The goal is to find, among 8 crystals that contain silicon, one with a mean nearest-neighbour distance of 2.57 Å ± 0.01 Å. Each candidate is calculated with PBEsol in VASP.

The mean atomic mass of each candidate is already known:

\begin{tabular}{lrr}
\hline
candidate & structure & mean atomic mass (u) \\
\hline
Si4Ge4PbC & R3m & 62.21 \\
TaSiGe2 & R3m & 88.57 \\
TiV3Pd4Si4 & Pm & 61.56 \\
Zr4AlSiN2 & P-6m2 & 56.00 \\
Pd2Pt2Si3Ge & Pm & 94.99 \\
CoNi2PtSi4 & Pm & 60.47 \\
Si7Ge3SnC & Cm & 45.43 \\
MgCu2SiTe4 & I-4 & 86.24 \\
\hline
\end{tabular}

Among crystals that contain silicon, a higher mean atomic mass has mostly gone with a larger mean nearest-neighbour distance in earlier results. The search uses this to pick candidates.

For TiV3Pd4Si4, the first candidate, the calculated mean nearest-neighbour distance is 2.42 Å. Too low. The next candidate, MgCu2SiTe4, has a higher mean atomic mass of 86.24 u and gives 2.57 Å. The search therefore ends here, with this crystal as the one sought.